Out of 13 crystals that contain germanium, one with a longitudinal speed of sound of 8.127 km/s is wanted, within 0.200 km/s. The longitudinal speed of sound of each candidate is calculated separately, with r2SCAN in VASP 6.6.1.

For each candidate, the volume per atom has been calculated before. These values are collected in the table below.

| candidate | volume per atom (Å³) |
|---|---|
| SiGe3C4 (P-43m) | 11.62 |
| SiGe2SnO8 (Pmmm) | 9.65 |
| BaGeF6 (R-3m) | 13.77 |
| ThRu2Ge2 (I4/mmm) | 18.24 |
| SrSi2Ge2 (P-3m1) | 22.92 |
| CsGeI2F (P4/mmm) | 33.67 |
| Be2Ge (antifluorite) | 12.83 |
| Si6Ge5C (P31m) | 18.96 |
| GeO2 (Pa-3) | 8.66 |
| Hf2SiGeO8 (I-4m2) | 11.11 |
| SiGeSn2O8 (Pmmm) | 10.44 |
| Ge5C3 (P-43m) | 14.41 |
| Nb4Co4Si3Ge (P-43m) | 14.75 |

The selection is guided by a trend seen in earlier results for crystals that contain germanium: a larger volume per atom mostly comes with a lower longitudinal speed of sound.

First, Nb4Co4Si3Ge is calculated, giving 7.088 km/s. That is too low. A candidate with a smaller volume per atom is needed, so Hf2SiGeO8 (11.11 Å³) comes next and gives 7.180 km/s. Since the value is too low, the next choice is GeO2, with a smaller volume per atom of 8.66 Å³. The result is 8.761 km/s. A linear estimate puts the target at a volume per atom of about 9.64 Å³. Of the remaining crystals, SiGe2SnO8 comes closest with 9.65 Å³, and its calculation gives 8.671 km/s. This is too high, so the next candidate has a larger volume per atom: SiGeSn2O8, whose volume per atom is 10.44 Å³. It gives 8.003 km/s. This is the crystal the search was looking for.